The question here is which biaxial strain in the (0001) plane brings the mean nearest-neighbour distance of Al4GaAs4P (R3m) to 2.4101 Å, with a tolerance of 0.0020 Å. The runs were done with r2SCAN in the unnamed code. We can run the calculations at -2, -1, 0, +1 and +2 %, and at no other settings.

We start at +2 % and obtain 2.4422 Å.

Our value is too high. It is known that stretching a crystal usually moves its atoms apart. Following that, we try +1 % and obtain 2.4394 Å.

Still short of the target, so we move on to 0 %, which gives 2.4298 Å.

A straight line through the two latest results hits the target at about −2.1 %. The closest setting is −2 %, with a result of 2.4050 Å.

The target lies between the results at −2 % and 0 %, so we try −1 %, which lies between them. It gives 2.4172 Å.

There is no setting that works here. The target of 2.4101 Å falls between the results for −2 % and −1 %, two neighbouring settings, and both miss it by more than the tolerance. −2 % is nearer, at 2.4050 Å. A straight-line estimate gives about −1.6 %.

All of the runs mentioned so far are collected below in the order they were made.

| strain (%) | mean nearest-neighbour distance (Å) |
|---|---|
| 2 | 2.4422 |
| 1 | 2.4394 |
| 0 | 2.4298 |
| −2 | 2.4050 |
| −1 | 2.4172 |